Calculations with PBE, performed in Quantum ESPRESSO, are used to find the biaxial strain in the (100) plane at which ZrHfS4 (P2/m) has a band gap of 0.78 eV, allowing a deviation of 0.01 eV. The atomic positions and cell shapes were optimized in advance with another method, PBE+D3(BJ). Calculations are available only at the settings -2, -1, 0, +1 and +2 %.

Starting at 0 %, the calculation produces 0.72 eV. A second point is needed, as the value is too low but one run cannot show which way to go. At -1 %, the result is 0.67 eV.

A straight line fitted to the previous two runs crosses the target at about +1.2 %. The next calculation uses the closest available setting, +1 %, and yields 0.77 eV. The result falls within the tolerance, which ends the search after three runs.